### The biaxial strain in the (10-10) plane required for a chosen density in ZnCdTeSe (R3m)

Our task is to locate the biaxial strain in the (10-10) plane that brings the density of ZnCdTeSe (R3m) to 5.39 g/cm³, within 0.01 g/cm³, by means of PBE calculations in the unnamed plane-wave code. Only the settings -3.6, -2.4, -1.2 and 0 % may be used for runs. Intermediate values are not accessible.

A first calculation at -3.6 % gives a value of 5.62 g/cm³.

We know from physics that stretching a crystal usually lowers its density. With the present value too high, the appropriate next setting is -1.2 %, and the calculation there gives 5.47 g/cm³.

Drawing a straight line through the two most recent points, we expect the target at roughly +0.1 %. The closest setting we can use is 0 %. It gives 5.39 g/cm³.

This lies within the tolerance of the target, and the search ends here after three runs.